We want the transverse strain of AlGa2InAs4 (Pm) at -0.36 %, within 0.04 %, and need the strain along [100] under uniaxial stress that gets us there. Method: PET-OMat-S, program: UPET 0.3.1. The available settings are limited to -1.5, -0.75, +0.75 and +1.5 %, and the answer must be sought among these.

Starting point -1.5 %, result 0.38 %. With the value too high and knowing that a crystal that is stretched in one direction usually shrinks across it, we step over to -0.75 %. That run gives 0.19 %. Drawing a straight line through the last two points puts the target near +1.42 %. So next is +1.5 %: -0.36 %. Close enough to -0.36 %, so we're done.

For the record, every run described so far is listed below in the order it was done.

```
strain (%)  transverse strain (%)
-1.5                         0.38
-0.75                        0.19
1.5                         -0.36
```